Using HSEsol in VASP, I went through 13 crystals of three elements one at a time to find one with a band gap of 3.750 eV, allowing 0.100 eV. I used structures that had been relaxed beforehand with HSE06. I already had the mean atomic mass for all candidates:

| candidate | mean atomic mass (u) |
|---|---|
| Si3GeC2 (Cmc2_1) | 30.2 |
| Sr5TeSe4 (I4/m) | 88.2 |
| BaCu2O2 (I4_1/amd) | 59.3 |
| GeSiO3 (cubic perovskite) | 29.7 |
| Sc2GeTe4 (I-4m2) | 96.1 |
| MgCN2 (P6_3/mmc) | 16.1 |
| Ba2HfSe4 (I4/mmm) | 109.9 |
| NbCoSi (half-Heusler) | 60.0 |
| AgGaS2 (I-42d) | 60.4 |
| AgInTe2 (I-42d) | 119.5 |
| Cu2SiS3 (Cmc2_1) | 41.9 |
| CaTiO3 (I4/mcm) | 27.2 |
| Zn6SeS5 (P-62m) | 52.6 |

For crystals of three elements, a higher mean atomic mass had mostly gone with a smaller band gap in earlier results. I chose candidates with that in mind.

The first candidate was MgCN2, and its band gap came out as 4.962 eV. The result was above the target, so the next candidate needed a higher mean atomic mass. I chose Zn6SeS5 (52.6 u), which gave 1.149 eV. From a linear estimate based on the last two results, the target corresponded to a mean atomic mass of roughly 27.7 u. The closest remaining candidate was CaTiO3, at 27.2 u, which gave 3.740 eV. The result was within the tolerance, so the search among the crystals ended here after three runs.